Thickness of a film with (010) faces as a control on the band gap of MgCd2Te2Se (Cm)

We ask at which thickness of a film with (010) faces the band gap of MgCd2Te2Se (Cm) reaches 2.16 eV, within 0.03 eV, and answer with r2SCAN calculations in VASP 6.6.1. Runs are available at 4.5, 6.7, 9 and 11.2 Å and at no other setting, so the answer must be one of these.

At 9 Å, our first run yields 2.25 eV. The result is above the target. To find the direction, we run at 11.2 Å as well, and obtain 2.14 eV. This is within the tolerance, so the search stops here.